Al2GaIn3N6 (P3m1): setting the mean nearest-neighbour distance through the choice of biaxial strain in the (11-20) plane

The aim was a mean nearest-neighbour distance of 1.9918 Å for Al2GaIn3N6 (P3m1), to within 0.0020 Å, by adjusting the biaxial strain in the (11-20) plane. The calculations used PBEsol in VASP. Runs are possible at -2.4, -1.2, 0, +1.2 and +2.4 % and at no other settings.

At +2.4 %, the calculation gives 1.9980 Å. Because stretching a crystal usually moves its atoms apart, and the current value is too high, the appropriate next step is +1.2 %. The run there gives 1.9871 Å. The search ends without a suitable setting. The target of 1.9918 Å lies between the results for +1.2 % and +2.4 %, which are neighbouring settings, but neither result falls within the tolerance. The closer of the two is +1.2 %, with 1.9871 Å. A linear interpolation between the two results reaches the target at roughly +1.7 %.